The basal-plane product of resistivity and mean free path of Ti (hcp) is to be brought to 12.148 ×10⁻¹⁶ Ω m², within 0.010 ×10⁻¹⁶ Ω m², by choice of the pressure. Runs at several settings are calculated with PBEsol in VASP 6.6.1. The runs are restricted to 0, 1.5, 3 and 4.5 GPa.

A starting run at 0 GPa yields 12.338 ×10⁻¹⁶ Ω m².

Too high a value was returned by the first run, made at an extreme setting. This left settings on a single side, of which 3 GPa was taken next. It gave 12.142 ×10⁻¹⁶ Ω m². The target of 12.148 ×10⁻¹⁶ Ω m² is reached within the tolerance. No further settings were tried.